**Finding the biaxial strain in the (0001) plane that gives InSe (R3m) a chosen band gap**

The question is which biaxial strain in the (0001) plane brings the band gap of InSe (R3m) to 0.35 eV, within 0.03 eV. Runs with rev-vdW-DF2 in VASP are used to find it. Runs could be carried out at -3, -2, -1 and 0 % and at no other setting.

Starting at 0 %, the calculation returns 0.15 eV. The first run was made at an extreme setting. Its result was too low. This left only the settings on one side as candidates. The next choice was −2 %, which gave 0.51 eV. Following a straight line through the two latest results, the target should lie near −1.1 %. The run is made at −1 % and yields 0.33 eV. This value is within the tolerance. The search ends after three runs.